The question was which of 10 crystals that contain niobium has a formation energy of −0.30 eV/atom, within 0.05 eV/atom. The formation energy had to be calculated with PBEsol in VASP for one candidate at a time.

For each candidate, the mean nearest-neighbour distance has been calculated previously and is given in the following table.

| candidate | structure | mean nearest-neighbour distance (Å) |
|---|---|---|
| Nb3Pd4 | I4/mmm | 2.705 |
| Zr2TiNb2N5 | R-3m | 2.194 |
| TiNbCl6 | Fm-3m | 2.371 |
| TaNb3Ge4Sb2As2 | I4mm | 2.692 |
| TaNbSi4 | P2 | 2.567 |
| TaNbMo4 | Cmmm | 2.730 |
| Hf4Ta3NbRe4 | P2/m | 2.800 |
| Nb7Cu6 | R-3m | 2.554 |
| NbMo3C2N2 | P3m1 | 2.170 |
| TaNbMo2P4 | Pmm2 | 2.470 |

For crystals that contain niobium, earlier results indicate that the formation energy is mostly higher where the mean nearest-neighbour distance is larger. The choice of candidates followed this. The first candidate was TaNbMo4, for which the formation energy came out as −0.14 eV/atom. That is too high, so I took a crystal with a smaller mean nearest-neighbour distance next: TaNb3Ge4Sb2As2, with a mean nearest-neighbour distance of 2.692 Å. It gave −0.42 eV/atom. The last two results, taken on a straight line, point to a mean nearest-neighbour distance of about 2.708 Å. With 2.705 Å, Nb3Pd4 comes nearest of the remaining candidates, and its result was −0.33 eV/atom. This is the crystal I was looking for, so the search ends here.